**Searching among crystals that contain potassium for a crystal with a chosen band gap**

Which of 8 crystals that contain potassium has a band gap of 3.520 eV, to within 0.100 eV? The band gap is calculated for one candidate after another with HSE06@PBE in GPAW 26.7.0. These results rest on structures relaxed earlier with r2SCAN.

Below, each candidate is listed with its known mean atomic mass.

| candidate | mean atomic mass (u) |
|---|---|
| KAs4IO6 (P6/mmm) | 47 |
| KNaCl2 (P4/mmm) | 33 |
| K4MgAsP (R3m) | 41 |
| KTlPb2I6 (C2/m) | 142 |
| CsKH2F4 (I422) | 31 |
| KCl (rock salt) | 37 |
| K3TeF (Pm-3m) | 53 |
| KZr2AlO6 (Pmmm) | 34 |

For crystals that contain potassium, earlier results indicate that band gap mostly falls where mean atomic mass is higher. The search uses this to pick candidates.

The search begins with K3TeF, which gives 3.300 eV.

Since the result is too low, KAs4IO6 is chosen next for its lower mean atomic mass of 47 u, and it gives 3.507 eV.

With this result the crystal that was looked for has been found.